This section reports on a search among 9 crystals of space group P4/mmm for one with an elastic constant C13 of 125.31 GPa, with a tolerance of 5.00 GPa. Each candidate is calculated in turn with PET-MAD-S 1.6 in UPET 0.3.1. Earlier calculations provide the formation energy for every candidate, as set out in the following table.

| candidate | formation energy (eV/atom) |
|---|---|
| TaNb2AlW4 | 0.000 |
| HfWC2 | -0.456 |
| YHfRu2 | -0.642 |
| ZnSnTeSe | -0.312 |
| TaVRu2 | -0.330 |
| Ca3PbF8 | -3.836 |
| Li4BN2Cl | -1.026 |
| AgIr2W | -0.005 |
| LaSnPb2 | -0.576 |

The choice among the candidates draws on earlier results for crystals of space group P4/mmm, in which those with a higher formation energy mostly also have a higher elastic constant C13.

The search started from TaVRu2, for which the calculated elastic constant C13 is 144.42 GPa. The result lies above the target. Accordingly, YHfRu2 was selected, whose formation energy of -0.642 eV/atom is lower. Its calculation yielded 67.52 GPa. A straight line through the last two results places the target at a formation energy of about -0.408 eV/atom. Of the remaining candidates, HfWC2 comes nearest, at -0.456 eV/atom, and it gave 123.55 GPa. As this agrees with the target of 125.31 GPa, the crystal in question is the one sought, found after three runs.